We want to find the biaxial strain in the (001) plane at which Li2GaRh (F-43m) has an in-plane stress of −0.5 GPa, to within 0.2 GPa, using HSE12s in VASP 6.6.1. Because runs can only be done at -2.4, -1.2, +1.2 and +2.4 %, the question has to be settled at one of these settings.

The search begins at +2.4 %, where the value is 1.9 GPa.

Our current value is too high. Physics points the way here: more stretching needs more tensile stress. Following that, we moved to +1.2 % and obtained 0.6 GPa.

That moved in the right direction without reaching the target, so we continue to −1.2 % and get −0.4 GPa.

That is close enough to the target of −0.5 GPa, and no further runs are needed.